A search by maximum zone-centre phonon frequency without LO shift among crystals that contain titanium

We search 11 crystals that contain titanium for one whose maximum zone-centre phonon frequency without LO shift equals 354.11 cm⁻¹ within 20.00 cm⁻¹. Each candidate in turn gets a calculation with MACE-MPA-0 in MACE 0.3.16.

The table below lists the volume per atom of every candidate, taken from earlier calculations.

| candidate | structure | volume per atom (Å³) |
|---|---|---|
| BaTiPbO4 | I4mm | 15.3 |
| KScTi2O6 | Pmm2 | 13.0 |
| KScTi2O6 | Fm-3m | 11.5 |
| TiNbP2 | Imm2 | 15.3 |
| TiNbCu4 | F-43m | 13.9 |
| TiAu | CsCl type | 17.5 |
| Ti2SnN2O | I4mm | 12.5 |
| TiTaNi2Si4 | P2/m | 13.6 |
| TiRuPb4O8 | Cmmm | 14.4 |
| TiTaAl3Co | Amm2 | 15.1 |
| Ti2FeRu | P4/mmm | 13.8 |

Among crystals that contain titanium, a larger volume per atom mostly goes with a lower maximum zone-centre phonon frequency without LO shift, as earlier results show. The search uses this to choose its candidates. The search starts with KScTi2O6 (Fm-3m), whose maximum zone-centre phonon frequency without LO shift comes out as 886.13 cm⁻¹. A larger volume per atom should bring the value down, so we try TiTaAl3Co (15.1 Å³) and find 351.52 cm⁻¹. With this result, the search has found the crystal it needs.